# Finding the pressure that gives Mg2Si (antifluorite) a target transverse speed of sound

This search asks at which pressure the transverse speed of sound of Mg2Si (antifluorite) reaches 4.69 km/s, within 0.01 km/s. PET-OMAD-S calculations in UPET answer it. Runs exist only at the following settings: 0, 2, 4 and 6 GPa.

The search begins at 0 GPa, which gives 4.51 km/s. A value that is too low at the outermost setting leaves only one direction open. The search therefore tries 4 GPa next and obtains 4.67 km/s.

We keep the direction and extend the step to 6 GPa, which returns 4.70 km/s. This lies within the tolerance, so the search stops. Interpolating the results, we estimate that exactly 4.69 km/s occurs at about 5.33 GPa.